Which of 11 crystals that contain oxygen has an effective electron mass of 0.267 mₑ within 0.020 mₑ? To answer this, candidates were calculated one after another using PBEsol+D3 as implemented in SIESTA. The crystal structures had previously been relaxed with PBEsol.

The band gap of each candidate, as known from earlier calculations, is listed in the table below.

| candidate | structure | band gap (eV) |
|---|---|---|
| BaCaO4 | P2_1/c | 2.70 |
| MgCdSn2O6 | R3 | 1.64 |
| Si2GeSnO8 | Cmm2 | 2.19 |
| Si2CO6 | C222 | 5.93 |
| CaBeO4 | P2_1/c | 2.16 |
| AlInO3 | R3c | 2.44 |
| Mg2ZnCdO4 | Pm | 1.18 |
| ZnSiO3 | Imm2 | 2.65 |
| LaAlO3 | cubic perovskite | 3.42 |
| MgZnSiO4 | I2_12_12_1 | 3.44 |
| LiH2ClO | Cmcm | 5.57 |

Among crystals that contain oxygen, a larger band gap has in earlier results mostly gone with a larger effective electron mass. The selection of candidates was guided accordingly. Starting with ZnSiO3, the calculated effective electron mass is 0.335 mₑ. Being above the target, this result points to a smaller band gap. AlInO3, with 2.44 eV, was therefore calculated next and gives 0.281 mₑ. This crystal is therefore the one sought, and the search ends here.